We look for the pressure at which Ta3Cr3W2N4 (P4mm) has a volume per atom of 11.256 Å³. A result within 0.010 Å³ of this counts as a match. All runs use PET-OMat-S in UPET. It helps to know from the start that runs are possible only at 0, 2, 4 and 6 GPa and at no setting in between.

As a starting point we choose 0 GPa, and the calculation gives 11.461 Å³. At this point the result is too high. Here a basic fact helps us: pressure lowers the volume per atom. Following it, we choose 4 GPa for the next run and obtain 11.318 Å³. The last two runs define a straight line, and that line reaches the target near 5.7 GPa. The closest setting on offer is 6 GPa. It gives 11.251 Å³. This is close enough to the target of 11.256 Å³, so the search ends after three runs.